## Search among crystals of space group P2_1/c for a given effective hole mass

I am looking for a crystal among 12 crystals of space group P2_1/c whose effective hole mass is 7.200 mₑ, give or take 0.100 mₑ. Each candidate is calculated separately with PBE in VASP 6.6.1.

Earlier calculations give the band gap for each candidate, as follows.

```json
[
  {"candidate": "HfB2O5", "band gap (eV)": 4.45},
  {"candidate": "BaMgTe4", "band gap (eV)": 1.02},
  {"candidate": "Y2ZrHgO6", "band gap (eV)": 2.40},
  {"candidate": "SiPSe3", "band gap (eV)": 1.33},
  {"candidate": "SnPTe3", "band gap (eV)": 0.49},
  {"candidate": "SnPSe3", "band gap (eV)": 1.29},
  {"candidate": "GePSe3", "band gap (eV)": 1.39},
  {"candidate": "LiLa2RuO6", "band gap (eV)": 0.38},
  {"candidate": "Lu2SiO5", "band gap (eV)": 4.56},
  {"candidate": "LaAgTeS", "band gap (eV)": 0.71},
  {"candidate": "SnPO3", "band gap (eV)": 3.78},
  {"candidate": "MgSiO3", "band gap (eV)": 4.64}
]
```

Among crystals of space group P2_1/c, a larger band gap has mostly gone with a larger effective hole mass in earlier results, so I chose the next candidate on that basis.

The first candidate is GePSe3, with an effective hole mass of 1.018 mₑ.

The value lies below the target, which points to a larger band gap. The next candidate is MgSiO3, with 4.64 eV, and it yields 7.180 mₑ.

This is the crystal I was looking for, so the search ends here.